For Ti2VWSi8 (C222) we search for the biaxial strain in the (001) plane that gives a volume per atom of 13.595 Å³ within 0.040 Å³. Each run is a PBE calculation in GPAW 26.7.0. Only -3, -2, -1 and 0 % are available as settings for a run.

A first calculation at 0 % yields 13.697 Å³. Our last value was too high, and since stretching a crystal usually gives it more volume, we know where to look next. The run at -1 % gives 13.477 Å³. The search ends without a match. The target of 13.595 Å³ lies between the results for -1 % and 0 %, which are neighbouring settings, but neither result is within the tolerance. The closer one is 0 %, with 13.697 Å³. A straight line between the two results reaches the target at about -0.5 %.